To find the pressure at which the density of states near the Fermi level of TiVO4 (I-4m2) is 0.41 states/eV per atom, within 0.01 states/eV per atom, I ran a series of calculations with LAK in VASP 6.6.1. I should add that the structures used here had already been relaxed with PBEsol. I should add that I can only run the calculations at 0, 4, 8, 12 and 16 GPa and at nothing in between.

The first setting was 0 GPa, with a result of 0.52 states/eV per atom.

With the first run at the very end of the range and its value too high, there was just one direction left to go. 4 GPa came next and gave 0.48 states/eV per atom.

A linear estimate from the last two runs gives roughly 11.0 GPa, and since 12 GPa is the nearest available setting, I ran that and obtained 0.41 states/eV per atom.

Since this lies within the tolerance, the search was complete after three runs.

For reference, the table below lists every run from above in the order it was done.

```json
[
  {"pressure (GPa)": 0, "DOS within 0.2 eV of the Fermi level (states/eV per atom)": 0.52},
  {"pressure (GPa)": 4, "DOS within 0.2 eV of the Fermi level (states/eV per atom)": 0.48},
  {"pressure (GPa)": 12, "DOS within 0.2 eV of the Fermi level (states/eV per atom)": 0.41}
]
```